I search for the strain along [001] under uniaxial stress that brings the volume per atom of CsSnI3 (cubic perovskite) to 49.362 Å³ ± 0.080 Å³, calculating with PBEsol in CP2K. Runs are available at -2, -1, 0, +1 and +2 % and at no other settings.

The first run, at +1 %, gives 48.972 Å³.

My current result is too low, and stretching a crystal usually gives it more volume. I therefore chose +2 % and obtained 49.369 Å³.

That is within the tolerance, so the search ends here.

An interpolation between the runs places exactly 49.362 Å³ near +1.98 %.